A search among crystals of space group Ima2 for a chosen band gap

My question here is which of 10 crystals of space group Ima2 reaches a band gap of 3.91 eV, with a tolerance of 0.10 eV. I answered it by calculating candidates one after another with HSE06@PBE in GPAW. The crystal structures used here had previously been relaxed with PBE.

The candidates and their known mean atomic masses are as follows.

```
candidate,mean atomic mass (u)
GaAlP2,39.66
GaInN2,53.14
SiGeO4,27.45
Sr2In2O5,53.88
Ba2In2O5,64.92
GaTlTeSe,120.17
KNaSiAs2,48.00
Ca2In2O5,43.31
GaAlN2,31.18
AlInP2,50.94
```

To choose among the candidates, I rely on a trend seen in earlier results for crystals of space group Ima2: where the mean atomic mass is higher, the band gap is mostly smaller.

1. I began with Ca2In2O5, for which the band gap comes out as 2.26 eV.
2. Too low. The next choice is therefore GaAlN2, with a lower mean atomic mass of 31.18 u. Its result is 3.90 eV.

The search is over: this is the crystal that meets the target of 3.91 eV.